## How the density of TaNbAl10 (P312) responds to biaxial strain in the (0001) plane

We seek the biaxial strain in the (0001) plane for which the density of TaNbAl10 (P312) equals 4.64 g/cm³ within 0.01 g/cm³. The calculations are done with PET-OMAD-S using UPET 0.3.1. Calculations could be carried out at 0, +0.75, +1.5 and +2.25 % and at no other settings.

We begin at 0 %. The result is 4.74 g/cm³.

The value obtained so far is too high. Since stretching a crystal usually lowers its density, the search moves to +0.75 %. This run gives 4.69 g/cm³.

A linear estimate from the last two points puts the target near +1.50 %. We run at +1.5 %, the closest setting available. The result is 4.64 g/cm³.

This value meets the target of 4.64 g/cm³ within the tolerance. The search is complete.